The question is which of 11 films with (100) faces that contain silicon has a surface energy of 1.75 J/m², within 0.04 J/m². The surface energy is calculated with PBEsol in GPAW, one candidate at a time.

Below is the mean nearest-neighbour distance of each candidate, taken from earlier calculations.

| candidate | crystal structure | film | mean nearest-neighbour distance (Å) |
|---|---|---|---|
| WSiGe(100) | I4mm | 9.8 Å | 2.59 |
| NbWSi2Ge2(100) | C2/m | 4.1 Å | 2.54 |
| Si2CN4(100) | Aea2 | 13.8 Å | 1.49 |
| Zr2SiGe(100) | Pmn2_1 | 3.8 Å | 2.60 |
| W3Si4Ge2(100) | Fmm2 | 6.9 Å | 2.54 |
| Si3Ge2C(100) | I-4m2 | 3.6 Å | 2.09 |
| Hf2Si3Ge(100) | C2 | 6.6 Å | 2.64 |
| SiO2(100) | rutile | 18.9 Å | 1.76 |
| Si2GeC(100) | Pmn2_1 | 6.8 Å | 1.98 |
| HfNiSiGe(100) | Pmn2_1 | 7.8 Å | 2.43 |
| NiSi(100) | Pmmn | 10.4 Å | 2.31 |

Earlier results for films with (100) faces that contain silicon point to a rule that holds for most of them: a larger mean nearest-neighbour distance goes with a higher surface energy. The candidates were picked on that basis. The search begins with W3Si4Ge2(100), whose surface energy is 2.31 J/m². Since the value is too high, the next choice is Si3Ge2C(100), whose mean nearest-neighbour distance is smaller at 2.09 Å. The result is 0.90 J/m². A straight line through the last two results puts the target at a mean nearest-neighbour distance of about 2.36 Å. Of those left, NiSi(100) comes nearest (2.31 Å), and it gives 1.78 J/m². This is the crystal I was looking for, so the search ends here.